Among 9 silicon vacancies, I'm looking for one whose defect formation energy comes to 6.96 eV, within 0.20 eV. Method: PBE in Quantum ESPRESSO, one candidate per run.

We already have the outward shift of the neighbours for all candidates from earlier calculations:

| candidate | crystal structure | defect | mean outward shift of neighbours (Å) |
|---|---|---|---|
| Nb3Si | Pm-3n | Si vacancy, cell of 31 atoms | 0.04 |
| MnSiO4 | Cmmm | Si vacancy, cell of 35 atoms | 0.18 |
| Si14GeSn | Amm2 | Si vacancy (site 1 of 7), cell of 31 atoms | -0.35 |
| VWMo2Si8 | I-4m2 | Si vacancy (next to 2 Mo, 5 Si, 2 V and 1 W), cell of 23 atoms | -0.02 |
| W2Si3Ge | Amm2 | Si vacancy (next to 5 Si and 5 W), cell of 35 atoms | -0.03 |
| Ti3NbSi4 | Pmmm | Si vacancy (site 2 of 2), cell of 31 atoms | -0.03 |
| SiC | P3m1 | Si vacancy (site 4 of 5), cell of 39 atoms | 0.26 |
| Cr3Si | Pm-3n | Si vacancy, cell of 31 atoms | -0.05 |
| SrPtSi | P2_13 | Si vacancy, cell of 23 atoms | 0.01 |

For silicon vacancies, previous results show the defect formation energy is mostly higher where the outward shift of the neighbours is larger. We use this to pick the next candidate.

The first run is for the Si vacancy in W2Si3Ge: 2.33 eV. The result is below the target, so the next candidate should have a larger outward shift of the neighbours. The Si vacancy in SiC has 0.26 Å and comes out at 6.87 eV. This crystal fits the target of 6.96 eV. The search ends here.